The task: find the biaxial strain in its plane at which In6Se5S (single layer) has a mean nearest-neighbour distance of 2.617 Å, give or take 0.002 Å. Calculations with PET-MAD-S 1.6, run in UPET, will answer it. Before you choose, check which settings are available. The calculations exist only for -1, 0, +1 and +2 %.

To begin, a run at 0 % yields 2.621 Å.

So far the value is too high. Since stretching a crystal usually moves its atoms apart, the next setting should lie on the side this points to, so we try -1 %. It gives 2.611 Å.

Here no available setting hits the target. Between -1 % and 0 %, two neighbours, the results fall on either side of 2.617 Å, and both miss the tolerance. The nearest result comes from 0 %: 2.621 Å. A straight-line estimate puts the target at about -0.4 %.